# Screening crystals of three elements for a target Young's modulus

The task is to find which of 8 crystals of three elements has a Young's modulus of 216.6 GPa, within 9.0 GPa. The Young's modulus is calculated for one candidate at a time with PET-OMat-S in UPET.

Earlier calculations give the volume per atom of each candidate, listed below.

```json
[
  {"candidate": "SiSnC8", "structure": "Cm", "volume per atom (Å³)": 8.3},
  {"candidate": "Zr5Hf2N7", "structure": "C2/m", "volume per atom (Å³)": 12.0},
  {"candidate": "Ni2HgSi", "structure": "P4/mmm", "volume per atom (Å³)": 13.5},
  {"candidate": "PbAs2O6", "structure": "P-31m", "volume per atom (Å³)": 13.3},
  {"candidate": "Mn4SiGe3", "structure": "R3", "volume per atom (Å³)": 13.2},
  {"candidate": "NiPt3W", "structure": "Cm", "volume per atom (Å³)": 14.7},
  {"candidate": "CuPtGe2", "structure": "Pnnm", "volume per atom (Å³)": 16.8},
  {"candidate": "FeCo2Si6", "structure": "P-3m1", "volume per atom (Å³)": 12.9}
]
```

In crystals of three elements, the Young's modulus is mostly lower when the volume per atom is larger, as earlier results show. The search uses this trend to pick candidates.

The search starts with Zr5Hf2N7, which gives 331.9 GPa.

With the value too high, NiPt3W follows, with a larger volume per atom of 14.7 Å³. It yields 258.2 GPa.

From the last two results, a linear estimate puts the target at about 16.2 Å³ in volume per atom. Among those left, CuPtGe2 is nearest at 16.8 Å³, and its result is 92.3 GPa.

The search ends without a match. Based on the results so far and the rule that guided the search, the wanted crystal should have a volume per atom between 14.7 Å³ and 16.8 Å³, but none of the untried candidates falls in this range. The closest result came from NiPt3W, with 258.2 GPa.